This report tracks a search among 9 crystals that contain mercury for a bulk modulus of 45.7 GPa within 0.8 GPa, using LDA in CP2K 2026.2, one candidate per run. Earlier calculations give the following volume per atom for the candidates:

```
candidate,structure,volume per atom (Å³)
HgS,zinc blende,24.792
HgSe,zinc blende,28.148
CdHgI4,P-4m2,38.359
HgZnTe2,R3m,30.534
Ag2HgSiTe4,I-42m,30.175
Hg3SeS2,I-4m2,25.868
Mg2HgSeS2,P3m1,24.319
CaCdHg6S8,P-42m,25.272
HgO,rock salt,13.794
```

Earlier results for crystals that contain mercury show that those with a larger volume per atom mostly have a lower bulk modulus. This guides the choice.

Starting with HgS, we obtain a bulk modulus of 65.0 GPa.

This is too high, so next is a crystal with a larger volume per atom: HgSe, with 28.148 Å³. It gives 57.0 GPa.

A straight line through the last two results meets the target at a volume per atom of about 32.888 Å³, so we calculate HgZnTe2, the nearest remaining at 30.534 Å³, and get 49.8 GPa.

The result is above the target, so the next candidate has a larger volume per atom. CdHgI4, at 38.359 Å³, gives 17.0 GPa.

The search has ended without a match. The results so far and the search rule put the wanted volume per atom between 30.534 Å³ and 38.359 Å³, but no untried candidate falls in that range. The closest result came from HgZnTe2, with 49.8 GPa.